Dependence of the effective hole mass of GeC (P3m1) on biaxial strain in the (0001) plane

This search addresses the biaxial strain in the (0001) plane at which GeC (P3m1) attains an effective hole mass of 0.60 mₑ (tolerance 0.01 mₑ), using tblite at the GFN1-xTB level. Calculations were restricted to -4.5, -3, -1.5 and 0 %.

The search is started at 0 %, where 0.50 mₑ is obtained. The value from the first run at an extreme setting was found to be too low, which left settings on one side only. -3 % was taken next and gave 0.62 mₑ. The results at -3 % and 0 % lie on either side of the target, so -1.5 % is chosen next. It yields 0.59 mₑ. The target of 0.60 mₑ is thus met within the tolerance, and no further runs were required. The setting corresponding to exactly 0.60 mₑ is estimated by interpolation at roughly -2.00 %.